Finding the biaxial strain in the (111) plane that gives CaO (rock salt) its target static permittivity

At which biaxial strain in the (111) plane does the static permittivity of CaO (rock salt) hit 14.5, within 0.1? We find out by running PBEsol calculations in VASP. For this study, runs are limited to -1.6, -0.8, 0, +0.8 and +1.6 %, with nothing in between.

First up is +1.6 %, giving 16.6. Run one was already at the end of the range, and the value was too high. That leaves one direction to go, so the next run used +0.8 %. Result: 15.9.

A linear estimate from the last two points puts the target near -0.80 %, so we run the closest setting, -0.8 %, and get 14.9. From the last two runs, a linear estimate lands at about -1.44 %. The closest setting we can use is -1.6 %. Result: 14.5. The search ends here, since this is within the tolerance. Total: four runs.